The strain along [11-20] under uniaxial stress at which the maximum zone-centre phonon frequency without LO shift of ZrSe2 (CdI2 type) reaches 248.96 cm⁻¹, within 0.50 cm⁻¹, is sought. It is determined by calculations with PBE+D3(BJ) in GPAW. Only the settings -4.5, -3, -1.5 and 0 % can be used for runs.

At -3 %, a value of 255.44 cm⁻¹ is obtained. This is too high. Since one run does not show which direction to take, a second run is made at 0 %, giving 248.85 cm⁻¹.

The result agrees with the target, 248.96 cm⁻¹, to within the tolerance. The search is therefore stopped. The exact target, 248.96 cm⁻¹, corresponds to about -0.05 % when the runs are interpolated.